The search covers 14 crystals that contain hafnium and stops at one whose band gap is 3.522 eV, within 0.100 eV. Calculations use PBE in CP2K 2026.2, one candidate per run. The crystal structures were relaxed beforehand with a different method, LDA.

The table below gives the known mean atomic mass for every candidate.

```
candidate   structure  mean atomic mass (u)
Hf3TiSi2C6       P31m                  59.3
Hf2TeSO2         P2_1                  91.4
ZrHfW2O10          P1                  57.0
HfTi2Fe        P4/mmm                  82.5
Sr3ZrHf2O9     P4/mmm                  57.0
HfGeO4           Cmmm                  52.5
HfSiC2           P3m1                  57.6
HfSi             Pnma                 103.3
Y2HfSiO7           Cm                  45.1
Hf2Ti7           Amm2                  76.9
Hf2Ru2AsP         P-6                 110.8
HfTiO4          I-4m2                  48.4
Hf5Si3       P6_3/mcm                 122.1
ScHf2NbO8        Cmm2                  51.9
```

Among crystals that contain hafnium, a higher mean atomic mass mostly goes with a smaller band gap, according to earlier results. This guides the choice of candidates. For Hf2Ru2AsP, the first candidate, the result is 0.000 eV. The result lies below the target. Next is HfGeO4, whose mean atomic mass of 52.5 u is lower, and the calculation gives 1.807 eV. Too low. The next candidate, Y2HfSiO7, has a lower mean atomic mass of 45.1 u and gives 4.908 eV. Drawing a straight line through the last two results places the target near a mean atomic mass of 48.4 u. Next is HfTiO4 (48.4 u), which gives 2.293 eV. The search ends without a match. Based on the results so far and the rule that guided the search, the wanted crystal should have a mean atomic mass between 45.1 u and 48.4 u, but none of the untried candidates falls in this range. The closest result came from HfTiO4, with 2.293 eV.